To settle which biaxial strain in the (001) plane yields a mean nearest-neighbour distance of 2.4435 Å for Cu2ZnSnSe4 (I-4), within 0.0010 Å, a series of PBE+D3(BJ) calculations was run in CP2K. Because runs can only be performed at -1.2, 0, +1.2 and +2.4 %, the question comes down to choosing among these settings.

The first run, at 0 %, gives 2.4407 Å. It is known that stretching a crystal usually moves its atoms apart. Since the value found so far is too low, the search shifts accordingly to +1.2 %, where the result is 2.4480 Å. In the end no setting hits the mark. The neighbouring settings 0 % and +1.2 % give results that bracket the target of 2.4435 Å, yet neither falls within the tolerance. The closer of the two is 0 %, at 2.4407 Å, and a straight line between the two results would reach the target at roughly +0.5 %.